### Setting the Fermi velocity of Y (hcp) through control of pressure

The aim is to find the pressure that brings the Fermi velocity of Y (hcp) to 2.68 ×10⁵ m/s within 0.01 ×10⁵ m/s, using PW91 calculations performed in SIESTA 5.4.2. The available runs are restricted to the settings 0, 1.5, 3 and 4.5 GPa.

The first run, at 0 GPa, gives 2.60 ×10⁵ m/s.

Because the initial run was made at the extreme setting and its value was too low, the search could continue in one direction only. At 1.5 GPa the value is 2.62 ×10⁵ m/s.

The last step moved in the right direction but not far enough. The next run, at 3 GPa, goes further and gives 2.65 ×10⁵ m/s.

A straight line through the last two runs reaches the target at about 4.5 GPa. The nearest available setting is 4.5 GPa, which gives 2.68 ×10⁵ m/s.

With this result the target of 2.68 ×10⁵ m/s is met within the tolerance, and the search ends.